**How to search crystals of space group R-3 for a target minimum direct gap**

The task is to pick, from 13 crystals of space group R-3, a crystal whose minimum direct gap is 2.534 eV, give or take 0.100 eV. Each candidate is calculated in turn with PBE, using CP2K 2026.2.

The following table gives one value per candidate: its formation energy, as found in earlier calculations.

```
candidate  formation energy (eV/atom)
La2TiPbO6                      -2.739
La2YGaO6                       -2.976
SnPb6Se7                       -0.552
Na2TaSbO6                      -2.012
GaIn3O6                        -1.542
TiZnO3                         -2.378
La4Ti3O12                      -3.302
La2HfPbO6                      -2.902
TaAg2SbO6                      -1.353
La2SnPbO6                      -2.249
AlGaBi2O6                      -1.609
La2ZrPbO6                      -2.837
ScAlO3                         -3.226
```

Earlier calculations on crystals of space group R-3 show a trend that guides our choice: crystals of this kind with a higher formation energy mostly have a smaller minimum direct gap. The first candidate is La2YGaO6. Its minimum direct gap comes out as 4.647 eV. Since the value exceeds the target, the next candidate should have a higher formation energy. The calculation for GaIn3O6, whose formation energy is -1.542 eV/atom, gives 1.064 eV. Joining the last two results with a straight line points to a formation energy near -2.130 eV/atom. We choose Na2TaSbO6, whose formation energy of -2.012 eV/atom is closest, and get 2.775 eV. To bring the value down, a crystal with a higher formation energy is needed. AlGaBi2O6, with a formation energy of -1.609 eV/atom, gives 2.489 eV. This lies close enough to 2.534 eV, so the search ends with this crystal after four runs.